## A target density among crystals that contain sulfur

Which of 12 crystals that contain sulfur comes to a density of 3.104 g/cm³, within 0.200 g/cm³, is found by calculating the candidates one after another with r2SCAN in VASP 6.6.1. We already know the mean atomic mass of all candidates. The table lists it.

```
candidate    structure  mean atomic mass (u)
Ba2Ag2CS         P-6m2                    89
Mg5SeS4           Imm2                    33
PbS2            I4/mcm                    90
MgCd3SeS3          R3m                    67
GaAgHg2S4        I-42m                    88
Sn2CS         P6_3/mmc                    70
ZnHgSeS         P4/mmm                    94
Sr4Te3S          Pm-3m                    96
MgCdHg2SeS3         Pm                    89
GaInS3            C2/m                    56
K2Sr8Si3S5        Fmm2                    57
CsCuMoS4         F-43m                    60
```

In earlier results for crystals that contain sulfur, the mean atomic mass and the density have mostly risen together, so that a higher mean atomic mass meant a higher density. The search follows this trend.

For GaAgHg2S4, tried first, the density is 6.174 g/cm³.

The last result lies above the target, which calls for a lower mean atomic mass. The candidate K2Sr8Si3S5, at 57 u, yields 3.132 g/cm³.

With this, the target of 3.104 g/cm³ is met within the tolerance, and the search among the crystals is over.